Screening crystals of space group I4/mmm by density

Among 9 crystals of space group I4/mmm, one with a density of 5.2 g/cm³ is sought. The tolerance is 0.2 g/cm³. Candidates are calculated one after the other with PBE in the unnamed code. The mean atomic mass needs no calculation here. The known values are listed below.

```
candidate  mean atomic mass (u)
YSe3                      81.45
Zr2H3                     37.09
NbC3                      32.23
Ge2S                      59.11
Ta5N                     153.13
Y3Zr2F                    78.03
CsIr2                    172.45
PbS                      119.63
CdSe4                     85.66
```

Among crystals of space group I4/mmm, a higher mean atomic mass mostly goes with a higher density. Earlier results show this. The choice of candidate follows from it.

1. The opening candidate is Y3Zr2F, with a result of 4.1 g/cm³.
2. Too low. The next pick is CdSe4, whose mean atomic mass is higher, at 85.66 u. The result is 5.1 g/cm³.

That is the crystal looked for. No further candidates are needed.